Finding the pressure that gives Co2NiGe6 (P-3m1) a desired lattice parameter c

Here the question is at which pressure the lattice parameter c of Co2NiGe6 (P-3m1) comes to 9.464 Å (within 0.010 Å). Calculations with LDA in VASP 6.6.1 provide the answer. Runs are available at 0, 3, 6, 9 and 12 GPa and at no other settings.

A first run at 3 GPa returns 9.515 Å. The value so far is too high. Since pressure usually shortens the lattice parameters, the next run moved to 6 GPa, which gave 9.460 Å. That result lies within the tolerance, and no further runs were needed. The search took two runs in total. By interpolation between the runs, the setting for exactly 9.464 Å is about 5.78 GPa.